# Finding the biaxial strain in the (001) plane that gives Cu2HgSnSe4 (I-4) a target in-plane stress

Using PBE in VASP, I searched for the biaxial strain in the (001) plane that gives Cu2HgSnSe4 (I-4) an in-plane stress of 0.52 GPa, within 0.10 GPa. The available settings are -2, -1, +1 and +2 %, and I have no runs between them.

I start at -1 %, which gives -0.58 GPa. The last result was too low. Since more stretching needs more tensile stress, the target lies toward +2 %, and that run gave 1.03 GPa. A linear estimate gives about +1.0 %. The nearest setting to that is +1 %, where the result is 0.53 GPa. This result is within the tolerance, which ends the search after three runs.